**Picking one of the crystals of space group Cm by its band gap**

The task was to find a crystal with a band gap of 1.01 eV, within 0.10 eV, among 15 crystals of space group Cm. Calculations used B3LYP in VASP, one crystal after another. Before these calculations, the structures were relaxed with r2SCAN. The mean atomic mass did not need calculating. It was known for all candidates, as follows.

```
candidate     mean atomic mass (u)
Hg2TeS                       140.2
ScAlN2                        25.0
AlIn5SbAs3P2                  84.1
Zn2TeS                        72.6
AlGaIn4As3P3                  72.8
AlGa3InAsP4                   55.0
Sc3Al3In2N8                   34.8
Al4In2As3P3                   54.6
Cd2TeS                        96.1
Mg5PbTeSe4S                   67.0
Ga2In4As3P3                   76.4
Al5InAs3P3                    47.3
Al6SbAs3P2                    47.5
AlGaIn2O6                     42.2
Sc2HfGeO7                     41.2
```

Earlier results for crystals of space group Cm showed a pattern. Those with a higher mean atomic mass mostly had a smaller band gap. This guided the choice.

First came AlGaIn4As3P3. Its band gap was 1.37 eV. Too high. The next candidate needed a higher mean atomic mass. Ga2In4As3P3 had 76.4 u and gave 1.03 eV. That was within the tolerance, so this crystal was the one sought. No more crystals were tried.